To find the biaxial strain in the (0001) plane at which HfMo2N3 (P-6m2) has a density of 11.083 g/cm³ (within 0.030 g/cm³), I did a series of PET-MAD-S 1.6 runs with UPET. Bear in mind that the only settings available for runs are -2.4, -1.2, 0, +1.2 and +2.4 %.

At 0 %, the starting point, the result was 10.732 g/cm³. So far the value had come out too low. As stretching a crystal usually lowers its density, the sensible next step was -2.4 %, and that run gave 11.079 g/cm³. That falls within the tolerance, so no further runs were needed.